This study searches 10 point defects in crystals that contain silicon for a maximum gap near the Fermi level of 3.135 eV within 0.200 eV. Each candidate is evaluated in turn with r2SCAN as implemented in VASP. Previously computed values of the change in volume per atom are collected for all candidates in the following table.

| candidate | crystal structure | defect | change in volume (%) |
|---|---|---|---|
| Ca3SiO | Imma | Bi-doped, cell of 40 atoms | 0.822 |
| Ge2SiN4 | I-42d | V-doped, cell of 28 atoms | 2.234 |
| Mg2SiGeO6 | R3 | In-doped, cell of 40 atoms | 4.333 |
| Si5Sn | P3m1 | As-doped, cell of 24 atoms | −2.554 |
| Si3Sn | R3m | 14.3% As | −2.183 |
| HfSiC2 | P6_3mc | 6.25% N | −0.826 |
| Si | Cmcm | Bi-doped, cell of 60 atoms | 1.108 |
| Si5GeN8 | I-4 | 10% In | 4.569 |
| Si4Ge5Sn | Cm | Ga-doped, cell of 30 atoms | 0.407 |
| Si3GeO8 | C2 | Ga-doped, cell of 24 atoms | 2.538 |

Among point defects in crystals that contain silicon, previous calculations show that a larger change in volume per atom generally accompanies a larger maximum gap near the Fermi level. The selection is informed by this correlation.

1. Bi-doped Si is calculated first and gives 0.455 eV.
2. With the value too low, a larger change in volume per atom is sought, and Si5GeN8 with 10% In (4.569 %) is selected. It returns 3.261 eV.

This crystal thus satisfies the target, and the search ends after two runs in total.